**Target Young's modulus among crystals that contain aluminium**

Among 9 crystals that contain aluminium, a crystal with a Young's modulus of 66.8 GPa, within 7.0 GPa, is sought. Each candidate is calculated in turn with MACE-MPA-0 using MACE.

Previously calculated values of mean nearest-neighbour distance are as follows.

```
candidate    structure  mean nearest-neighbour distance (Å)
BaZrAl4Au4        P4mm                               2.6950
AlInFe2Co4        R-3m                               2.4418
Y4Sc2AlInN8         P1                               2.1830
Sc2AlGaSe6          R3                               2.5812
NbAl6Mo           Cmmm                               2.6591
AlNiCu2          F-43m                               2.5005
AlNi            P4/mmm                               2.4982
AlIn2Sb2P         P3m1                               2.6132
AlGaIn2O4        P-31m                               2.0619
```

Among crystals that contain aluminium, those with a larger mean nearest-neighbour distance have mostly had a lower Young's modulus in earlier results, and the search uses this as a guide.

Candidate 1 is AlNiCu2, and the result is 100.1 GPa.

The result is too high. The next candidate, Sc2AlGaSe6, has a larger mean nearest-neighbour distance (2.5812 Å) and gives 67.2 GPa.

This matches the target within the tolerance, so this crystal is the one sought.